Films with (11-20) faces: locating a target density of states near the Fermi level

This entry seeks, among 12 films with (11-20) faces, one with a density of states near the Fermi level of 0.21 states/eV per atom, within 0.03 states/eV per atom. The density of states near the Fermi level is calculated for one candidate at a time with LDA in CP2K 2026.2.

Earlier calculations give the mean nearest-neighbour distance of each candidate, as listed below.

| candidate | crystal structure | film | mean nearest-neighbour distance (Å) |
|---|---|---|---|
| AlNi(11-20) | R-3m | 5.4 Å | 2.37 |
| CoSi2(11-20) | CdI2 type | 4.2 Å | 2.23 |
| Y(11-20) | hcp | 9.0 Å | 3.37 |
| Al3CoCu(11-20) | P3m1 | 6.1 Å | 2.38 |
| Al2CS(11-20) | R3m | 5.1 Å | 1.89 |
| InHg(11-20) | – | 7 Å, Hg at the surface | 2.95 |
| LaHg2(11-20) | P6/mmm | 7.5 Å | 3.03 |
| SiGe2C(11-20) | P3m1 | 3.5 Å | 1.94 |
| NiTeSe(11-20) | P3m1 | 5.6 Å | 2.35 |
| Al(11-20) | hcp | 5.7 Å | 2.67 |
| Si3Ge2C(11-20) | P3m1 | 7.2 Å | 2.11 |
| Ni2AsP(11-20) | P-6m2 | 3.5 Å | 2.20 |

The choice is guided by earlier results for films with (11-20) faces: those with a larger mean nearest-neighbour distance mostly have a higher density of states near the Fermi level.

A first calculation, for NiTeSe(11-20), yields 0.75 states/eV per atom. With the result too high, Al2CS(11-20) is chosen for its smaller mean nearest-neighbour distance of 1.89 Å. It returns 0.24 states/eV per atom. That value meets the target of 0.21 states/eV per atom, so this crystal is the one looked for.